Among 9 crystals of the CsCl type that contain ruthenium, we want one whose elastic constant C12 is 114.0 GPa, within 4.0 GPa. The elastic constant C12 is calculated for each candidate in turn, with PBE in GPAW.

For each candidate, the mean nearest-neighbour distance from earlier calculations is listed below.

```
candidate  mean nearest-neighbour distance (Å)
ZrRu                                     2.828
RuSi                                     2.547
ScRu                                     2.779
VRu                                      2.604
CuRu                                     2.562
TiRu                                     2.668
GaRu                                     2.623
RuGe                                     2.627
HfRu                                     2.812
```

For crystals of the CsCl type that contain ruthenium, earlier results point to a trend: as the mean nearest-neighbour distance goes up, the elastic constant C12 mostly goes down. So a larger mean nearest-neighbour distance suggests a lower elastic constant C12, and we pick accordingly. First up is ScRu, with an elastic constant C12 of 92.3 GPa. Too low. Next is TiRu, whose mean nearest-neighbour distance is smaller at 2.668 Å, and it gives 115.2 GPa. This is the crystal we were looking for, so the search stops after two runs.